**RuO4 (C2/c): setting the band gap by way of the pressure**

Here the task is to find which pressure gives RuO4 (C2/c) a band gap of 5.06 eV, within 0.04 eV, and G0W0@r2SCAN calculations in VASP 6.6.1 do the work. Before any of this, the structures had been relaxed with a different method, HSE06+D3. What we have to work with is a fixed set of settings, namely 0, 1, 2 and 3 GPa.

Beginning at 0 GPa, the result is 5.60 eV.

The first run lay at the limit of the available settings, and its value is too high. Of the settings left, 2 GPa is taken next. The result is 5.07 eV. That is within the tolerance of the target, so the search stops here.